# Selecting from crystals that contain aluminium by effective hole mass

Among 16 crystals that contain aluminium, we look for an effective hole mass of 0.549 mₑ, allowing a tolerance of 0.050 mₑ. The effective hole mass is computed with PBE in VASP, one candidate at a time.

For each candidate, the band gap from earlier calculations is given in the table below.

```
candidate    structure  band gap (eV)
AlGa2SbP2        I-4m2          0.444
Al3GaSbAs2P         Cm          0.546
Al3InN4          P-6m2          2.083
AlBiSe3            R3c          0.997
La3ScAl2O9      P4/mmm          2.973
Sc4AlIn2N7         R3m          0.992
ScAl2Ga3N6        P3m1          2.429
YAl2InN4            Pm          1.065
Y2Sc3Al2N7        Imm2          0.454
AlGa4P5            R3m          1.624
YScAl3GaN6          C2          1.765
ScAl2GaO6        P-3m1          3.220
Sc2Al3GaN6         P-1          1.346
Al6SbAs2P3          Pm          0.706
SrTiAl2O6          R32          1.854
AlIn3P4           Pmm2          0.960
```

The choice of the next candidate follows a tendency seen in earlier results for crystals that contain aluminium, where a larger band gap mostly goes with a larger effective hole mass. The search begins with Al3GaSbAs2P. Its effective hole mass is 0.179 mₑ. The value falls short of the target, so we turn to a larger band gap and calculate Sc2Al3GaN6 (1.346 eV), which yields 0.367 mₑ. The last two results define a straight line that reaches the target at a band gap of about 2.120 eV. The nearest candidate still available is Al3InN4, with 2.083 eV, and its result is 0.547 mₑ. This crystal matches the target of 0.549 mₑ within the tolerance and is the one that was looked for.